Aim: find the strain along [010] under uniaxial stress at which BaSrHfSnO6 (Pmmm) has a band gap of 3.28 eV, within 0.01 eV, using LDA in SIESTA. The geometries used here were relaxed with r2SCAN beforehand. Calculations can be done at -1.6, -0.8, 0, +0.8 and +1.6 % and at no other settings.

A first run at -1.6 % yields 3.33 eV. Because the first run already sits at the end of the available range and its result is too high, the search continues on the one remaining side with 0 %, which yields 3.24 eV.

The linear estimate from the last two runs is about -0.71 %, so the next run is at -0.8 %, the nearest setting: 3.28 eV. With this result inside the tolerance, the search is complete.